Aim: find the biaxial strain in the (111) plane at which the volume per atom of Si (Pm-3m) reaches 16.05 Å³, within 0.02 Å³. Calculations with r2SCAN+D3(BJ) in VASP 6.6.1 answer this. Calculations can be done at -2, -1, 0, +1 and +2 % and at no other setting.

Run 1 is at −2 %. It gives 15.63 Å³. The value is too low. We know that stretching a crystal usually gives it more volume. So we move to 0 %. The result is 15.78 Å³. The step helped, but more is needed. At +2 %, the run gives 16.05 Å³. This matches 16.05 Å³ within the tolerance. The search stops after three runs.